**TiMo3CN3 (P3m1): finding the biaxial strain in the (11-20) plane that gives a chosen density**

We seek the biaxial strain in the (11-20) plane at which the density of TiMo3CN3 (P3m1) comes to 8.18 g/cm³, within 0.01 g/cm³. Each run is a calculation with r2SCAN in VASP. Only the settings -2.25, -1.5, -0.75 and 0 % can be computed.

A first calculation at 0 % gives 8.02 g/cm³. The value so far is too low. It is known that stretching a crystal usually lowers its density. The next setting is therefore -1.5 %, on the side this points to. It gives 8.18 g/cm³. The result falls within the tolerance around the target. The search is complete after two runs.